Which of the crystals with the antifluorite structure has the wanted minimum optical phonon frequency

We're looking among 11 crystals with the antifluorite structure for one with a minimum optical phonon frequency of 219.87 cm⁻¹, give or take 8.00 cm⁻¹. Each candidate is calculated with r2SCAN in GPAW 26.7.0, one after the other.

For each candidate the mean atomic mass is already available, as listed below.

```
candidate  mean atomic mass (u)
Li2Se                      31.0
Al2Cu                      39.2
Ag2Pb                     141.0
In2Ni                      96.1
V2Co                       53.6
Mg2Pd                      51.7
Mg2Ge                      40.4
Mg2Pb                      85.3
Al2Ni                      37.6
Li2Te                      47.2
Cd2Pb                     144.0
```

Earlier results for crystals with the antifluorite structure show that those with a higher mean atomic mass mostly have a lower minimum optical phonon frequency. That gives us a way to choose the next candidate. The first candidate is Ag2Pb, which gives 80.87 cm⁻¹. The value is below the target, so we move to V2Co, with its lower mean atomic mass of 53.6 u. It gives 215.95 cm⁻¹. That is within the tolerance, so this crystal is the one we were looking for, found after two runs.